We look for a band gap of 0.702 eV, within 0.100 eV, among 12 crystals that contain nitrogen. Each candidate is calculated separately. The method is r2SCAN, the unnamed program. The table shows the mean nearest-neighbour distance for each candidate. These values come from earlier calculations.

```
candidate          mean nearest-neighbour distance (Å)
YSc4N5 (I4/m)                                   2.2223
Si5PbN8 (R-3m)                                  1.8547
NbN (wurtzite)                                  1.9730
ScGa5N6 (R3)                                    1.9571
Sc3AlN4 (Pmmm)                                  2.1634
MgCN2 (P6_3/mmc)                                1.4668
ZrHfN2 (R-3m)                                   2.2619
Al2PN (Pmn2_1)                                  2.0174
Ti4In2NO (P-3m1)                                2.3188
HfTa2Nb2N5 (R3m)                                2.2011
Hf2CN (R-3m)                                    2.2868
AlGa3In2N6 (P31m)                               1.9494
```

Earlier results hold a useful hint for crystals that contain nitrogen. Those with a larger mean nearest-neighbour distance tend to have a smaller band gap. So the mean nearest-neighbour distance guides the search. We begin with ScGa5N6 and obtain 2.636 eV. The result is too high. A crystal with a larger mean nearest-neighbour distance should help. We choose Ti4In2NO, at 2.3188 Å, and get 0.000 eV. Linear estimate puts the mean nearest-neighbour distance at about 2.2225 Å, so YSc4N5 (2.2223 Å) is next. It gives 0.420 eV. The straight line through the last two results reaches the target at a mean nearest-neighbour distance of about 2.1575 Å, and Sc3AlN4 (2.1634 Å) is closest among those left. It gives 0.699 eV. The result is close enough to 0.702 eV, and the search stops here.